# The biaxial strain in the (0001) plane that gives Hf2Ta2NbC5 (R-3m) a chosen in-plane stress

At what biaxial strain in the (0001) plane does the in-plane stress of Hf2Ta2NbC5 (R-3m) come to −9.628 GPa, within a tolerance of 1.000 GPa? Calculations with PBEsol in Quantum ESPRESSO 7.5 are used to find out. For this question the available runs cover -2, -1, +1 and +2 % only.

The search begins at −1 %, where the result is −6.303 GPa. The value so far is too high, and since more stretching needs more tensile stress, the next setting to try is −2 %, which gives −13.063 GPa. No available setting reaches the target of −9.628 GPa within the tolerance. It falls between the results of the neighbours −2 % and −1 %, of which −1 %, with −6.303 GPa, is the closer. Joining the two results with a straight line puts the target at approximately −1.5 %.